Finding the strain along [001] under uniaxial stress at which Zn2HgTe3 (P1) reaches a set volume per atom

Problem: at which strain along [001] under uniaxial stress does the volume per atom of Zn2HgTe3 (P1) reach 26.614 Å³, within 0.020 Å³? Calculations with PBEsol in the unnamed code answer this. Runs can be done only at -2.4, -1.2, 0, +1.2 and +2.4 %.

Run one is made at +1.2 % and gives 26.853 Å³. So far the result is too high, and stretching a crystal usually gives it more volume. This points to −1.2 % as the next setting. It gives 26.655 Å³. Further in the same direction, at −2.4 %, the result is 26.562 Å³. Between the neighbouring settings −2.4 % and −1.2 % the result passes the target of 26.614 Å³, yet both miss the tolerance. So the search ends without a match. −1.2 % comes closest with 26.655 Å³, and a straight line between the two points gives about −1.7 % for the target.

The table below collects every run from the steps above, in the order they were carried out.

| strain (%) | volume per atom (Å³) |
|---|---|
| 1.2 | 26.853 |
| −1.2 | 26.655 |
| −2.4 | 26.562 |